Target: an energy above the bulk of 0.333 J/m², within 0.002 J/m², among 9 sheets that contain tin. Candidates are run one by one with optB88-vdW in CP2K 2026.2. Earlier calculations give the following mean nearest-neighbour distance for the candidates.

```
candidate,form,mean nearest-neighbour distance (Å)
NbSnSe4,single layer,2.660
HfSnSe2S2,2 layers,2.584
SnS2,single layer,2.622
Zr2PtSnS8,single layer,2.489
BaSnPCl,single layer,2.921
Hf2SnS6,single layer,2.532
TaSnS4,2 layers,2.481
PtSnSe4,single layer,2.588
ZrSnS4,single layer,2.579
```

Among sheets that contain tin, a larger mean nearest-neighbour distance has mostly gone with a lower energy above the bulk in earlier results, and the choice follows this.

1. First: TaSnS4, with an energy above the bulk of 0.450 J/m².
2. Too high, so next is BaSnPCl, with its larger mean nearest-neighbour distance (2.921 Å). It comes out at 0.333 J/m².

This is the crystal the search was for, and no further candidate is checked.